### A search through films that contain gold for a specific net spin moment per atom

We have 9 films that contain gold and want the one whose net spin moment per atom is 0.85 μB, give or take 0.05 μB. Each candidate is calculated separately with r2SCAN in VASP. The crystal structures were relaxed beforehand with PBEsol, not with the method used for these values.

Here are the densities of states near the Fermi level of the candidates, taken from calculations done before:

| candidate | crystal structure | film | DOS within 0.2 eV of the Fermi level (states/eV per atom) |
|---|---|---|---|
| Ni2Au3(111) | – | 12 Å, Ni at the surface | 0.494 |
| Ni2Au(0001) | – | 12 Å, Au at the surface | 1.154 |
| MnAu4(110) | I4/m | 13.7 Å | 0.314 |
| Ni3Au2(0001) | – | 10 Å, Au at the surface | 0.927 |
| Ti3Au2Pt(110) | – | 7 Å, Pt at the surface | 0.918 |
| TiAu2(001) | I4/mmm | 8.5 Å | 1.014 |
| MnAu2(001) | I4/mmm | 17.4 Å | 0.337 |
| HfMnAu(001) | – | 12 Å, Mn at the surface | 0.502 |
| TiAu(110) | – | 7 Å, Au at the surface | 0.836 |

What helps in picking candidates is that, for films that contain gold, earlier results mostly pair a higher density of states near the Fermi level with a smaller net spin moment per atom.

The first candidate is Ni2Au(0001), and its net spin moment per atom comes out at 0.43 μB.

To bring the value up, the next candidate needs a lower density of states near the Fermi level. That is Ti3Au2Pt(110), with 0.918 states/eV per atom, which gives 0.31 μB.

That goes against the rule of thumb: Ti3Au2Pt(110) is further from the target, so the density of states near the Fermi level alone doesn't decide it. We are below the target, so I chose Ni2Au3(111), which has a lower density of states near the Fermi level (0.494 states/eV per atom). The calculation gives 0.32 μB.

Too low. A lower density of states near the Fermi level should help, so MnAu4(110) is next, with a density of states near the Fermi level of 0.314 states/eV per atom, and it gives 0.88 μB.

So this crystal is the one, found after four runs.